### ScGaN2 (R-3m): the share of Ga replaced by Al that gives a chosen band gap

The question here is the share of Ga replaced by Al at which the band gap of ScGaN2 (R-3m) comes to 1.46 eV, within 0.03 eV. It is answered by calculations with PBE in VASP 6.6.1. Calculations can be done at 0, 33.3, 66.7 and 100 % and at no other setting.

The search begins at 33.3 %, with a result of 1.28 eV.

The value is too low. Since a single run does not show the direction, a second one follows at 66.7 % and gives 1.04 eV.

By a linear estimate from the last two runs, the target lies at about 8 %. The next run is at 0 %, the nearest available setting, and gives 1.45 eV.

The result lies close enough to 1.46 eV, so the search stops after three runs.